The density of TaW3Mo2 (Cm) as a function of the strain along [010] under uniaxial stress

To determine the strain along [010] under uniaxial stress at which TaW3Mo2 (Cm) attains a density of 15.958 g/cm³, within 0.009 g/cm³, a series of EAM calculations was carried out in LAMMPS 22 Jul 2025. Only the settings -3, -2, -1 and 0 % can be examined, as the runs are restricted to these values.

The first calculation, at -3 %, gives 16.018 g/cm³. It is known that stretching a crystal usually lowers its density. As the result so far was too high, the search continued with -1 %, yielding 15.903 g/cm³. A straight line through the last two results reaches the target at about -2.0 %. The nearest available setting is -2 %, which gives 15.962 g/cm³. That result falls within the tolerance, which brought the search to an end.